The aim is to find the biaxial strain in the (110) plane at which the in-plane stress of Co3S4 (Fd-3m) reaches 2.96 GPa within 0.30 GPa. Each run uses PET-MAD-S 1.6 in UPET. Only the settings -1.5, -0.75, +0.75 and +1.5 % are available for calculation.

Starting at +0.75 %, the result is 1.53 GPa. The search has so far given a value that is too low. We used the fact that more stretching needs more tensile stress to choose the next setting. That setting is +1.5 %. The result is 2.93 GPa. The deviation from 2.96 GPa is within the tolerance. In total, the search took two runs.